At which strain along [100] under uniaxial stress does the volume per atom of Ge5Pb (C2/m) reach 26.289 Å³, within 0.030 Å³? We answer this with WC calculations in SIESTA. We can only run the calculation at -1.5, 0, +1.5 and +3 %. No other settings are available.

The first setting is 0 %. It gives 26.103 Å³.

The last run gives a value that is too low. The next setting follows from the fact that stretching a crystal usually gives it more volume. It is +1.5 %, and it gives 26.279 Å³.

It is within the tolerance. So two runs were enough to reach the target.